## Matching a target mean nearest-neighbour distance in RuSb2 (Pnnm) by varying the biaxial strain in the (001) plane

The question here is at which biaxial strain in the (001) plane the mean nearest-neighbour distance of RuSb2 (Pnnm) reaches 2.6438 Å, within 0.0050 Å. We answer it with PET-OMat-S+D3(BJ) calculations in UPET. The calculations are restricted to the following settings: -2, -1, 0, +1 and +2 %.

The initial setting is −1 %, and it gives 2.5987 Å.

Because stretching a crystal usually moves its atoms apart, a result that is too low tells us which side of the range to try next. We therefore choose +1 % and obtain 2.6459 Å.

The search is therefore complete after two runs.

For reference, interpolation between the runs gives about +0.91 % as the setting for exactly 2.6438 Å.